Which of 14 crystals that contain gallium has a maximum zone-centre phonon frequency without LO shift of 339.4 cm⁻¹, within 10.0 cm⁻¹? To find out, the maximum zone-centre phonon frequency without LO shift is calculated with PET-OMAD-S in UPET 0.3.1, one candidate at a time. What is known in advance is the mean atomic mass of each candidate, given in the following table.

```
candidate   structure  mean atomic mass (u)
Ga7Sb6As          R3m                 92.40
AlGa3SbN3        Pmm2                 49.99
Hf3GaN2          Immm                105.53
AlGa2As2P          Cm                 57.87
GaIn3Te3Se       Immm                109.49
GaIn2As3        I-4m2                 87.35
Zn3GaN          Pm-3m                 55.97
SrTiGa2Pt2       Imm2                110.85
Ga2In2AsN3         Pm                 60.75
Ga2In4Sb5N       P3m1                101.79
LuYGaN3          P3m1                 62.60
Al2GaSb2P          Cm                 66.36
Al2GaSbAs2       P3m1                 65.88
Ga3InB2Sb6       P3m1                 89.68
```

Within crystals that contain gallium, earlier results link a higher mean atomic mass to a lower maximum zone-centre phonon frequency without LO shift in most cases. That link steers the choice.

For GaIn3Te3Se, the first candidate, the result is 139.2 cm⁻¹. The result is too low. Aiming higher, we pick a candidate with a lower mean atomic mass, namely GaIn2As3 with 87.35 u, and obtain 235.4 cm⁻¹. A linear estimate from the last two results points to a mean atomic mass near 63.41 u. The closest remaining candidate is LuYGaN3, with 62.60 u, and its result is 572.7 cm⁻¹. The result is too high. Aiming lower, we pick a candidate with a higher mean atomic mass, namely Al2GaSb2P with 66.36 u, and obtain 399.9 cm⁻¹. Al2GaSb2P gave the closest result, 399.9 cm⁻¹, but it does not settle the question. The runs so far and the rule guiding the search suggest that the crystal in question would have a mean atomic mass from 66.36 u to 87.35 u. No untried candidate falls within those bounds, so the search ends here without a hit.